### Target lattice parameter b of Si7Ge4C3 (Imm2) by varying the pressure

Question: which pressure gives Si7Ge4C3 (Imm2) a lattice parameter b of 3.50 Å, to within 0.01 Å? Runs with VASP at the PBEsol level settle it. The calculations are limited to 0, 2.5, 5 and 10 GPa.

A first calculation at 0 GPa yields 3.53 Å. So far the result is too high, and pressure usually shortens the lattice parameters. The search therefore moves to 2.5 GPa, with 3.50 Å. The result is within tolerance, which ends the search after two runs.